Calculations with HSE06 in VASP were made, one candidate at a time, to find which of 10 crystals of space group C2 had a volume per atom of 20.4 Å³ within 0.3 Å³. Known values of the mean atomic mass for the candidates were as follows:

```
candidate,mean atomic mass (u)
Zn2GePbAs4,88.8
AlGa3Ag4Te8,105.5
AlGa3In6P10,61.7
Al3InAg4Se8,78.7
Zn2Ge2Sb3P,84.0
AlGa3Ag4Se8,81.2
In2Cu2TeS3,72.6
Al2Ag2SO3,43.7
BeAg2SiS4,47.6
Al2Ag2S3O,47.7
```

Earlier results for crystals of space group C2 showed that those with a higher mean atomic mass mostly had a larger volume per atom. This guided the choice of candidates. For In2Cu2TeS3, the first candidate, the volume per atom came out as 23.6 Å³. This was too high, so a crystal with a lower mean atomic mass came next: AlGa3In6P10, whose mean atomic mass was 61.7 u. It gave 23.4 Å³. Since the value exceeded the target, BeAg2SiS4, with its lower mean atomic mass of 47.6 u, was taken next, giving 19.6 Å³. A linear estimate from the last two results pointed to a mean atomic mass of about 50.6 u. The nearest remaining candidate was Al2Ag2S3O (47.7 u), which gave 20.5 Å³. This crystal met the target within the tolerance, so the search ended here.